### A target elastic constant C12 among crystals with the cubic perovskite structure

Which of 8 crystals with the cubic perovskite structure has an elastic constant C12 of 44 GPa, within 2 GPa? To answer this, PBE calculations are run in VASP on one candidate after another. The following table collects the mean nearest-neighbour distance of every candidate, taken from earlier calculations.

| candidate | mean nearest-neighbour distance (Å) |
|---|---|
| CaTiO3 | 2.104 |
| RbHgF3 | 2.505 |
| SrTiO3 | 2.134 |
| BaTiO3 | 2.177 |
| KCoF3 | 2.223 |
| KPdF3 | 2.328 |
| ScInO3 | 2.201 |
| MgTiO3 | 2.077 |

Earlier results suggest a useful rule for crystals with the cubic perovskite structure: where the mean nearest-neighbour distance is larger, the elastic constant C12 is mostly lower. The search followed this rule in choosing candidates.

The first candidate is ScInO3, and its elastic constant C12 comes out as 71 GPa. The value exceeds the target, and the search therefore moves to a larger mean nearest-neighbour distance. For KPdF3, with a mean nearest-neighbour distance of 2.328 Å, the result is 45 GPa. This crystal therefore meets the target of 44 GPa, and no further candidates need to be examined.